Finding the biaxial strain in the (001) plane that gives PtSn2Se3S3 (Cm) a chosen band gap

Using HSE06@PBE in GPAW, we look for the biaxial strain in the (001) plane that gives PtSn2Se3S3 (Cm) a band gap of 1.540 eV, within 0.020 eV. A word on the structures: they were relaxed with r2SCAN+rVV10 before the calculations reported here. We are restricted to the settings 0, +0.8, +1.6 and +2.4 %, since these are the only ones for which calculations can be run.

A first calculation at +2.4 % yields 1.292 eV. The first run used a setting at one end of the available range, and its value came out too low. Only the settings on one side of it therefore remain, and the next is +1.6 %, which gives 1.446 eV. A linear estimate from the last two runs places the target near +1.11 %. We take the nearest available setting, +0.8 %, and obtain 1.554 eV. The result meets the target of 1.540 eV within the tolerance, which ends the search after three runs.

The table below lists every run described above, in the order in which it was made.

```
strain (%)	band gap (eV)
2.4	1.292
1.6	1.446
0.8	1.554
```